This part of the report searches for the biaxial strain in the (010) plane that gives ZrHf2TiN4 (Cm) a strain normal to the plane of -0.89 %, within 0.20 %, based on calculations with PET-OMAD-S in UPET 0.3.1. Only the settings -3, -1.5, +1.5 and +3 % were available for the runs.

At +3 %, the first calculation gives -1.98 %.

Physics gives a clear hint here: a crystal that is stretched in a plane usually gets thinner across it. With the value too low, the next setting to try was +1.5 %, and it produced -1.02 %.

This is close enough to the target of -0.89 %, so the search ended after two runs.